Determination of the share of Al replaced by In at which AlSb (zinc blende) attains a specified band gap

This record addresses the following question: at which share of Al replaced by In does the band gap of AlSb (zinc blende) reach 0.253 eV, within 0.060 eV? The answer is determined by calculations with LDA in GPAW 26.7.0. The search is restricted to the computed settings, namely 0, 25, 50, 75 and 100 %.

The search begins at 50 %, where the result is 0.606 eV. The value is too high, and a single point does not indicate the direction of change. A second run at 0 % gives 1.125 eV. On a straight line through the last two results, the target lies at approximately 84 %. At 75 %, the closest available setting, the value is 0.216 eV. With this result the target of 0.253 eV is met within the tolerance, and the search ends.

All of the runs described in this section appear in the table below, ordered as they were performed.

| share replaced (%) | band gap (eV) |
|---|---|
| 50 | 0.606 |
| 0 | 1.125 |
| 75 | 0.216 |